We look for the biaxial strain in the (0001) plane at which AlN (wurtzite) has a density of 3.113 g/cm³, within 0.008 g/cm³. All runs use PET-MAD-S 1.6 in UPET. At present, runs can be done only at 0, +1.2, +2.4 and +3.6 %.

The first result, at 0 %, is 3.270 g/cm³. The value so far is too high. Since stretching a crystal usually lowers its density, the next run used +1.2 %, which gave 3.215 g/cm³. A linear estimate from the last two runs puts the target near +3.4 %. We run at +3.6 %, the closest available setting, and get 3.117 g/cm³. This is close enough to the target, and the search ends after three runs.